Using GPAW 26.7.0 with HSE06@PBE, we calculate the electron affinity of 8 sheets that contain nitrogen one at a time until one comes within 0.060 eV of 2.626 eV. The structures used here come from a prior relaxation with rev-vdW-DF2. The band gap of every candidate is already known from earlier calculations. The table below collects these values.

```
candidate                form  band gap (eV)
AsN              single layer            2.8
MoSiH4N2             2 layers            3.0
Ge2IN                2 layers            1.3
Ge2BrN           single layer            1.4
InB2N3               2 layers            3.6
BN         parallel, B over B            5.5
Ge2NCl               2 layers            1.3
LiH2NO3          single layer            4.5
```

Earlier work on sheets that contain nitrogen suggests a helpful rule for them: where the band gap is larger, the electron affinity is mostly smaller. This guides the choice.

1. Our first calculation, for Ge2BrN, yields 4.055 eV.
2. That is too high, so we turn to a crystal with a larger band gap: InB2N3, whose band gap is 3.6 eV. It gives 2.631 eV.

It therefore matches the target of 2.626 eV, and the search is complete.